Which biaxial strain in the (001) plane gives NaLi3Ta2Nb2O12 (Cm) a density of 4.15 g/cm³ within 0.01 g/cm³? Calculations with PBE in VASP answer this. Only -1.5, 0, +1.5 and +3 % can be used as settings for the runs.

Starting from 0 % gives 4.32 g/cm³. The current value is too high. It is known that stretching a crystal usually lowers its density. Accordingly, +3 % comes next and yields 4.15 g/cm³. The tolerance is met, and the search concludes.